# Screening crystals of space group I-4m2 that contain oxygen for a target density of states near the Fermi level

PBEsol calculations in SIESTA, one candidate at a time, seek a density of states near the Fermi level of 0.35 states/eV per atom (within 0.01 states/eV per atom) among 10 crystals of space group I-4m2 that contain oxygen.

Earlier calculations provide the mean nearest-neighbour distance of every candidate, listed below.

<table>
<tr><th>candidate</th><th>mean nearest-neighbour distance (Å)</th></tr>
<tr><td>Li2FeCuO4</td><td>1.9535</td></tr>
<tr><td>CoSbO4</td><td>1.9256</td></tr>
<tr><td>TiVO4</td><td>1.9104</td></tr>
<tr><td>HfNbO4</td><td>2.0392</td></tr>
<tr><td>Li2NiCuO4</td><td>1.9239</td></tr>
<tr><td>NbVO4</td><td>1.9745</td></tr>
<tr><td>TiNbO4</td><td>1.9909</td></tr>
<tr><td>InSnO4</td><td>2.0913</td></tr>
<tr><td>Li2CoCuO4</td><td>1.9403</td></tr>
<tr><td>NbRuO4</td><td>1.9953</td></tr>
</table>

For crystals of space group I-4m2 that contain oxygen, earlier results link a larger mean nearest-neighbour distance mostly to a higher density of states near the Fermi level. The search uses this to choose candidates.

The search starts with Li2FeCuO4, whose density of states near the Fermi level comes out as 0.48 states/eV per atom.

Too high. Next is Li2NiCuO4, whose mean nearest-neighbour distance is smaller at 1.9239 Å, giving 0.35 states/eV per atom.

With the result inside the tolerance of the target, this crystal is the one sought. The search took two runs.